Using MACE-MPA-0 in MACE, I searched for the biaxial strain in the (001) plane at which Zr7C3N4 (C2/m) has a volume per atom of 12.698 Å³, within 0.030 Å³. Only the settings -1.6, -0.8, 0, +0.8 and +1.6 % are open to calculation here.

My first run was at -0.8 %, and the result is 12.405 Å³.

The current value is too low. From physics, stretching a crystal usually gives it more volume. The next setting is therefore 0 %, and there the value is 12.544 Å³.

A straight line through the last two runs reaches the target at about +0.89 %. The nearest setting available is +0.8 %, which gives 12.687 Å³.

This is within the tolerance, so I ended the search here.